**A wanted band gap within a set of crystals that contain tellurium**

Using GPAW with GLLB-SC, we calculate the band gap of one candidate at a time until one of the 10 crystals that contain tellurium comes within 0.100 eV of 1.625 eV. Before these calculations, the structures had been relaxed with r2SCAN, which is not the method used for the values here. We do know one thing in advance: the mean atomic mass of each candidate, listed below.

```
candidate             mean atomic mass (u)
MgTe2 (Pa-3)                         93.17
Rb2Te (antifluorite)                 99.51
Pb4TeSe3 (Pm-3m)                    149.16
Zn4Cd4Te5Se3 (Pm)                    99.13
Cs2Te3 (Cmc2_1)                     129.72
Zr2TeS3 (C2)                         67.70
Zn3Cd3Te4SeS (Pm)                    96.23
AlInHgTe2S2 (C2)                     94.53
MgTe (zinc blende)                   75.95
B2Te5 (I4/m)                         94.23
```

The search is guided by a trend seen in earlier results for crystals that contain tellurium, where a higher mean atomic mass mostly goes with a smaller band gap. Our first calculation is for Zn3Cd3Te4SeS, with a result of 0.816 eV. To bring the result up, we pick a crystal with a lower mean atomic mass, namely MgTe at 75.95 u. The calculation gives 4.484 eV. A straight line through the last two results puts the target at a mean atomic mass of about 91.76 u. Of the candidates left, MgTe2 comes nearest, with 93.17 u, and it gives 1.980 eV. From the last two results, a straight line suggests a mean atomic mass of roughly 95.61 u. Among the candidates still open, AlInHgTe2S2 is closest with 94.53 u. It gives 1.577 eV. That is within the tolerance, so this crystal is the one we wanted.